Using GFN1-xTB in tblite, we look for the biaxial strain in the (010) plane at which Ga3InO6 (Cm) reaches a density of 5.76 g/cm³, allowing 0.02 g/cm³ either way. The available settings are 0, +1.5, +3 and +4.5 %, and no others can be run.

Starting at 0 %, we get 5.88 g/cm³. The value so far is too high. Since stretching a crystal usually lowers its density, the next setting to try is +1.5 %, and it gives 5.76 g/cm³. With that, the result is inside the tolerance and no further runs are needed.